# Reaching a target pressure for PbSe (rock salt) by varying the volume per atom

This section asks which volume per atom gives PbSe (rock salt) a pressure of 4.3 GPa, within 0.4 GPa. Each run is a B3LYP calculation in VASP. Runs can be carried out at 26.951, 27.524, 28.097, 28.713, 29.244, 29.818 and 30.391 Å³ but not in between or beyond these settings.

At 30.391 Å³, the starting point, the result is 1.2 GPa.

So far the value is too low. Since a smaller volume means a higher pressure, the next run moves to the side that this points to, with 29.818 Å³, and gives 2.2 GPa.

From a linear estimate based on the last two runs, the target lies at about 28.61 Å³. Running at 28.713 Å³, the nearest available setting, yields 4.4 GPa.

That does it. The run at 28.713 Å³ gives 4.4 GPa, which meets the target after three runs.